Objective: find the share of S replaced by Se at which the maximum zone-centre vibration frequency of AgGaS2 (I-42d) reaches 362.7 cm⁻¹, within 2.0 cm⁻¹. Method: PBEsol calculations in GPAW 26.7.0. Runs are available only at the following settings: 0, 25, 50, 75 and 100 %.

Run 1 at 25 %: 355.9 cm⁻¹.

The result is below the target. A second run at 0 % is needed to see which way to go, and it gives 361.5 cm⁻¹. This is within tolerance of the target, and the search ends.